At what thickness of a film with (11-20) faces does YH2Cl (P6/mmm) reach an electron affinity of 3.794 eV, within 0.020 eV? To find out, I run calculations with LDA in SIESTA 5.4.2. The crystal structures had been relaxed with r2SCAN before these calculations. For reference, the settings that can be run are 3.8, 7.6, 11.4 and 15.2 Å. Values in between cannot be computed directly.

At 11.4 Å the result is 3.921 eV. That is higher than wanted. A second run at 3.8 Å, to find the direction, gives 3.686 eV. With the target between the runs at 3.8 Å and 11.4 Å, the next one is at 7.6 Å, giving 3.783 eV. This lies within the tolerance of the target, so the search ends here.

Below is the full list of these runs, in the order in which they were run.

| thickness (Å) | electron affinity (eV) |
|---|---|
| 11.4 | 3.921 |
| 3.8 | 3.686 |
| 7.6 | 3.783 |